At which biaxial strain in the (001) plane does Al2CoO4 (spinel) reach a volume per atom of 9.442 Å³, within 0.010 Å³? We answer this with rigid-ion Morse calculations in LAMMPS 22 Jul 2025. Runs can only be done at 0, +1.2, +2.4 and +3.6 %.

At 0 %, the first result is 9.366 Å³.

So far the result is too low. Given that stretching a crystal usually gives it more volume, +1.2 % is the natural next step, and it gives 9.440 Å³.

Since this falls within the tolerance, no further run is needed.